## Adjusting the pressure to obtain a target lattice parameter b for HfTi7Si7Ge (Pm)

The aim was to find the pressure at which the lattice parameter b of HfTi7Si7Ge (Pm) reached 3.641 Å within 0.002 Å. This was determined from PET-OMat-S calculations in UPET 0.3.1. The grid of settings comprised 0, 1.5, 3 and 4.5 GPa only.

The initial setting was 0 GPa, giving 3.667 Å.

The value obtained so far was too high. Since pressure usually shortens the lattice parameters, the next run used 3 GPa, which gave 3.645 Å.

The change was in the right direction but insufficient. Continuing to 4.5 GPa gave 3.635 Å.

The search ended without a suitable setting. The results for the neighbouring settings 3 GPa and 4.5 GPa bracketed the target of 3.641 Å, yet both lay outside the tolerance. Of the two, 3 GPa came closest, giving 3.645 Å, and a straight line between them reached the target at roughly 3.6 GPa.